## Setting the volume per atom of SiGe (wurtzite) through the strain along [0001] under uniaxial stress

The task is set for SiGe (wurtzite). At which strain along [0001] under uniaxial stress does its volume per atom come to 21.799 Å³, within 0.030 Å³? Calculations with MACE-MPA-0 in MACE 0.3.16 are used to answer this. The runs are limited to -3.6, -2.4, -1.2 and 0 %.

A first run at 0 % gives 21.871 Å³. The present value is too high. The side to search is set by a known relation: stretching a crystal usually gives it more volume. Accordingly -1.2 % is used. It yields 21.706 Å³. Between -1.2 % and 0 %, no further settings are available. The target of 21.799 Å³ falls between their results, but neither is within the tolerance. The closer value, 21.871 Å³, is given by 0 %. By a straight line between the two results, the target would be reached at about -0.5 %.